At which pressure does the change in volume per atom of Rb2SnCl6 (Fm-3m) come to −9.3 %, within 0.3 %? Runs with r2SCAN in GPAW were made to find out. No runs were possible between or beyond the listed settings, which were 0.5, 1, 1.5 and 2 GPa.

The search began at 1.5 GPa, which gave −7.4 %. Too high so far. One run alone could not show the direction, and a second was made at 2 GPa, with −9.1 %. This was close enough to −9.3 %, and the search was closed after two runs.